The question was which of 10 crystals of space group P3m1 had an effective electron mass of 0.168 mₑ, within 0.010 mₑ. It was answered by PBE calculations in VASP 6.6.1, one candidate after another. The crystal structures had been relaxed with PBEsol before these calculations.

The minimum direct gap of each candidate was known from earlier calculations and is listed below.

```
candidate   minimum direct gap (eV)
Zn8SeS7                         1.7
Zn2CdHgS4                       0.8
SiSnC2                          2.3
GaBP2                           1.0
Al2InAsP2                       1.7
HgPbSeS                         0.8
Zn2CdHgTe4                      0.4
MgCd2Se3                        1.1
In6AsP5                         0.4
Zn6SeS5                         1.7
```

For crystals of space group P3m1, earlier results indicated that the effective electron mass is mostly larger where the minimum direct gap is larger. This was used to pick candidates.

The first calculation, for SiSnC2, gave an effective electron mass of 0.413 mₑ. The value exceeded the target, so the search moved to a smaller minimum direct gap, taking MgCd2Se3 (1.1 eV). It gave 0.107 mₑ. The result was below the target, and the next candidate was chosen with a larger minimum direct gap. This was Zn8SeS7 (1.7 eV), which gave 0.170 mₑ. This crystal met the target of 0.168 mₑ and was therefore the one sought.